Here the strain along [010] under uniaxial stress serves as the setting to be tuned. The goal is a transverse strain of −0.453 % for Al5CoNi3Ru (Amm2), within 0.090 %, as calculated with PET-OMat-S in UPET 0.3.1. Runs could be carried out at -3, -1.5, +1.5 and +3 % and at no other setting.

The first run, at −1.5 %, gives 0.459 %. The value obtained so far was too high. It is known that a crystal that is stretched in one direction usually shrinks across it. The next run therefore used +1.5 %, on the side this points to. It gave −0.418 %. The target of −0.453 % is met at +1.5 %, where the result is −0.418 %.